Which biaxial strain in the (100) plane gives Zn2GaCuTe4 (I-42m) a band gap of 0.355 eV? The tolerance is 0.008 eV. Runs with optB88-vdW in SIESTA settle this. Each run must use one of the settings -1.6, -0.8, 0, +0.8 and +1.6 %.

Run one is at 0 %. It gives 0.472 eV. The target is lower. With one run only, the way to go is unclear. The next run is at -1.6 %. It gives 0.504 eV. The step led away from the target. The next run is at +0.8 %. It gives 0.427 eV.

The value moved toward the target without reaching it. The next setting is +1.6 %. It yields 0.354 eV. This lies within the tolerance, and the search ends. A value of exactly 0.355 eV is expected near +1.589 %, by interpolation between the runs.